## Which of the crystals of three elements has the Fermi velocity we need

Here is how I searched 12 crystals of three elements for a Fermi velocity of 2.8 ×10⁵ m/s, to within 0.2 ×10⁵ m/s. Each candidate was calculated separately with vdW-DF-cx in SIESTA. The structures themselves come from an earlier relaxation with PBEsol.

The mean atomic mass is already known for every candidate, and I list it below.

\begin{tabular}{lr}
\hline
candidate & mean atomic mass (u) \\
\hline
Fe2NiPt (R-3m) & 91 \\
GaFe2Au (P4/mmm) & 95 \\
ZrHfC (R3m) & 94 \\
GaAuMo2 (P4/mmm) & 115 \\
Fe2NiCu (R-3m) & 58 \\
VNiCu (Imm2) & 58 \\
CoNiPt (Imm2) & 104 \\
Fe2CoNi (Heusler) & 57 \\
AlAuTe2 (R3m) & 120 \\
Co2CuAg (Cm) & 72 \\
LuGa2Pt (P4/mmm) & 127 \\
LuIn2Pt (P4/mmm) & 150 \\
\hline
\end{tabular}

From what we already know about crystals of three elements, a higher Fermi velocity usually comes with a higher mean atomic mass. That guided the next pick. The first crystal I calculated was ZrHfC, which gave 4.0 ×10⁵ m/s. That was too high. I tried Co2CuAg next, with a mean atomic mass of 72 u, which is lower, and found 2.9 ×10⁵ m/s. So this one fits, and I did not need to look further.